# Finding a target transverse speed of sound among crystals that contain silicon

The question is which of 8 crystals that contain silicon has a transverse speed of sound of 2.821 km/s, within 0.050 km/s. The transverse speed of sound is calculated for one candidate at a time with SevenNet-l3i5+D3(BJ) in SevenNet. For reference, volume per atom is listed below for all candidates, taken from calculations made earlier.

| candidate | structure | volume per atom (Å³) |
|---|---|---|
| ZrNb2Si3O12 | P1 | 16.19 |
| Si5PbN8 | R-3m | 9.44 |
| Mg3ZnSi2Sn2O12 | P1 | 11.29 |
| HfCd4SiO8 | P2/m | 12.11 |
| SiGeSn2O8 | I-4m2 | 11.26 |
| Zn4SiSnO8 | I-4 | 12.63 |
| NbRhSi | half-Heusler | 16.61 |
| Cd4SiGeO8 | P2/m | 11.44 |

For crystals that contain silicon, earlier results indicate that the transverse speed of sound is mostly lower when the volume per atom is larger. This trend was applied when selecting candidates.

The search is started with Zn4SiSnO8. Its transverse speed of sound is found to be 2.455 km/s. The value lies below the target, and a candidate with a smaller volume per atom is taken: HfCd4SiO8 (12.11 Å³), which gives 2.534 km/s. Following a straight line through the last two results, a volume per atom of about 10.22 Å³ should fit. Si5PbN8, with 9.44 Å³, is the nearest remaining and gives 5.329 km/s. The linear estimate from the last two results is a volume per atom of about 11.84 Å³. The remaining candidate nearest to that is Cd4SiGeO8, at 11.44 Å³, and it gave 2.786 km/s. The target of 2.821 km/s is met within the tolerance, so this crystal is the one that was looked for.